The question addressed is at which biaxial strain in the (11-20) plane the volume per atom of AlB3N4 (P3m1) comes to 6.95 Å³, within 0.02 Å³. It is answered with PBE calculations in GPAW 26.7.0. Only the settings -2, -1, 0, +1 and +2 % are available for runs.

A value of 7.00 Å³ results from the initial run at −1 %. The value obtained so far is too high. Since stretching a crystal usually gives it more volume, −2 % was run next, and 6.89 Å³ was obtained. The search ends without a setting being found. The results for −2 % and −1 %, which are neighbours among the available settings, enclose 6.95 Å³, yet both lie outside the tolerance. −1 % comes closest, at 7.00 Å³. By linear interpolation, 6.95 Å³ would be reached at about −1.5 %.